### Solution: a crystal among sulfur-doped crystals with a set change in volume per atom

Problem: find a crystal among 10 sulfur-doped crystals with a change in volume per atom of 4.00 %, within 0.20 %. Method: calculate the change in volume per atom with MACE-MPA-0+D3(BJ) in MACE 0.3.16, candidate by candidate. For each candidate the distance to the site's neighbours is already known from earlier calculations:

| candidate | crystal structure | defect | mean distance to neighbours (Å) |
|---|---|---|---|
| Al2Se2BrCl | Pmm2 | S-doped, −1.2% biaxial strain in the (001) plane, cell of 24 atoms | 2.24 |
| TiSi5N8 | Pm | S-doped, cell of 28 atoms | 2.17 |
| Bi3SbTe5Se | R3m | S-doped, cell of 40 atoms | 2.79 |
| SiGe5N8 | Pm | S-doped, cell of 28 atoms | 2.19 |
| KMg3ZnAsO3 | Amm2 | S-doped, cell of 36 atoms | 2.82 |
| Sb2Te2Se | R-3m | S-doped, cell of 65 atoms | 2.94 |
| BiI | C2/m | S-doped, cell of 24 atoms | 2.63 |
| AlCuO2 | P6_3/mmc | S-doped, cell of 32 atoms | 2.15 |
| Ga2InAsP2 | I-4m2 | S-doped, cell of 30 atoms | 2.47 |
| HfSnSe4 | P-3m1 | S-doped, cell of 24 atoms | 2.54 |

In sulfur-doped crystals, as earlier results show, the change in volume per atom is mostly smaller where the distance to the site's neighbours is larger. This points to which candidate to take.

The search starts with S-doped Al2Se2BrCl, which gives 0.20 %. The value falls short of the target, which points to a crystal with a smaller distance to the site's neighbours. S-doped AlCuO2 has 2.15 Å, and its calculation gives 4.16 %. Since this result lies within the tolerance, this crystal is the one sought.